This section seeks, among 11 crystals that contain phosphorus, one whose band gap is 1.12 eV within 0.05 eV. Each candidate is calculated in turn with PBEsol+D3(BJ) in GPAW 26.7.0. Values of the formation energy, known from earlier calculations, are collected below for all candidates.

| candidate | structure | formation energy (eV/atom) |
|---|---|---|
| AlGa2SbP4 | P-4m2 | -0.069 |
| In2CdSnAs2P2 | Fmm2 | -0.091 |
| Al3SbAsP | P3m1 | -0.249 |
| BP | zinc blende | -0.449 |
| Al2GaIn3As3P3 | Cm | -0.226 |
| B6P | R-3m | -0.287 |
| B3AsP2 | P3m1 | -0.293 |
| Ga4SbAsP2 | Amm2 | -0.211 |
| InBP2 | R3m | 0.150 |
| BP | wurtzite | -0.440 |
| Al4AsP3 | Amm2 | -0.469 |

Among crystals that contain phosphorus, a higher formation energy has mostly gone with a smaller band gap in earlier results, and the choice of candidates follows this.

1. With InBP2 as the first candidate, the result is 0.00 eV.
2. The result is too low, so the next candidate should have a lower formation energy: In2CdSnAs2P2, at -0.091 eV/atom, which gives 0.17 eV.
3. Next comes B3AsP2, chosen for its lower formation energy of -0.293 eV/atom because the last result was too low, and it yields 0.93 eV.
4. Too low a result points to a lower formation energy, and BP (zinc blende), at -0.449 eV/atom, is calculated next, yielding 1.09 eV.

Here the tolerance is met, and this crystal is the one that was looked for.